We are given 14 crystals that contain rubidium and need one with a minimum direct gap of 7.57 eV, to within 0.30 eV. Candidates are calculated one by one using WC in FLEUR MaX-R8.1. The crystal structures used here had previously been relaxed with r2SCAN.

For every candidate, the mean atomic mass is known in advance:

| candidate | structure | mean atomic mass (u) |
|---|---|---|
| RbAsF6 | R-3 | 34.30 |
| Rb2GeF6 | Fm-3m | 39.73 |
| RbMgF3 | cubic perovskite | 33.35 |
| RbCaF3 | cubic perovskite | 36.51 |
| Rb2TiCl6 | Fm-3m | 47.94 |
| Rb2SeCl6 | Fm-3m | 51.40 |
| RbGeI3 | R3m | 107.76 |
| Rb2CuSbCl6 | Fm-3m | 56.89 |
| RbCl | rock salt | 60.46 |
| Rb2Se | antifluorite | 83.30 |
| RbPF6 | R-3 | 28.80 |
| Rb3TeF | Pm-3m | 80.60 |
| RbGeI3 | cubic perovskite | 107.76 |
| Rb2SnCl6 | Fm-3m | 55.82 |

Since earlier results for crystals that contain rubidium show that a higher mean atomic mass mostly comes with a smaller minimum direct gap, the mean atomic mass serves as a guide.

1. The first candidate is Rb2Se, whose minimum direct gap comes out as 2.13 eV.
2. To bring the value up, the next candidate has a lower mean atomic mass: RbMgF3 (33.35 u). It returns 7.38 eV.

Since this crystal meets the target, the search is complete after two runs.